**Finding the share of S replaced by Se that gives Na5InS4 (P2_1/m) a set lattice parameter b**

The lattice parameter b of Na5InS4 (P2_1/m) depends on the share of S replaced by Se. We look for the setting that gives 9.1600 Å, within 0.0100 Å. Each run uses PBEsol in VASP 6.6.1. Our data set gives results at 0, 37.5, 50, 87.5 and 100 % only.

At 0 % the calculation gives 8.7553 Å. With the first run placed at the extreme end of the range and its result too low, the search could only move in one direction. 50 % was therefore tried next, giving 9.1008 Å. The change helps, but too little. The next run goes further, to 87.5 %, and yields 9.1571 Å. The result is within the tolerance, so no further run is needed.